### Screening crystals that contain lithium by refractive index

We calculate the refractive index of 11 crystals that contain lithium with r2SCAN in the unnamed code, one candidate at a time, until one comes within 0.03 of 2.13. Earlier calculations give the band gap of all candidates, collected in the following table.

| candidate | band gap (eV) |
|---|---|
| NaLiNb2O6 (C2/c) | 4.227 |
| LiLaO2 (P6_3/mmc) | 3.583 |
| Li2YSbTe4 (P2/m) | 1.119 |
| LiTaCu2Se4 (P-42m) | 1.720 |
| Li2Te (antifluorite) | 2.944 |
| LiInS2 (Pna2_1) | 2.761 |
| LiAgCl2 (Pmn2_1) | 2.874 |
| LiGaSe2 (I-42d) | 2.703 |
| LiMg2InS4 (I-42m) | 3.286 |
| LiTaCu2Te4 (P-42m) | 1.251 |
| Li2O (antifluorite) | 5.768 |

Earlier results for crystals that contain lithium show that those with a larger band gap mostly have a lower refractive index. This guides which candidate to try next. First up is LiTaCu2Se4. The calculation gives a refractive index of 2.27. Above target. Going to a larger band gap, we calculate LiGaSe2 (2.703 eV) and get 2.31. With LiGaSe2, the result moved away from the target. The band gap is a useful guide here, but not a complete one. We need to come down, so we try Li2Te, whose band gap of 2.944 eV is larger. The calculation gives 2.14. That matches 2.13 within the tolerance, so this crystal is the one, found after three runs.